Goal: find among 8 crystals that contain carbon a crystal whose density is 8.404 g/cm³, within 0.300 g/cm³. Each candidate was calculated separately with r2SCAN in the unnamed code. Each candidate's mean atomic mass was available before the search:

| candidate | structure | mean atomic mass (u) |
|---|---|---|
| TaNbCN | I-4m2 | 74.97 |
| MgTi4InC2 | P-6m2 | 44.33 |
| HfAlWC | P-6m2 | 100.33 |
| Ti2GaC | P6_3/mmc | 44.37 |
| Zr2BC | P-3m1 | 51.32 |
| Sn7C | P-43m | 105.37 |
| TiWSiC | Pmm2 | 67.95 |
| Si6SnC | P-42m | 37.40 |

Among crystals that contain carbon, a higher mean atomic mass had mostly gone with a higher density in earlier results, and we chose candidates accordingly. First calculated was TaNbCN, with a density of 11.396 g/cm³. Too high. The next candidate, Zr2BC, had a lower mean atomic mass of 51.32 u and came out at 6.155 g/cm³. From a linear estimate through the last two results, the target lay near a mean atomic mass of 61.47 u. Of the candidates left, TiWSiC came closest with 67.95 u. It gave 8.530 g/cm³. This was the crystal we were looking for, so the search ended after three runs.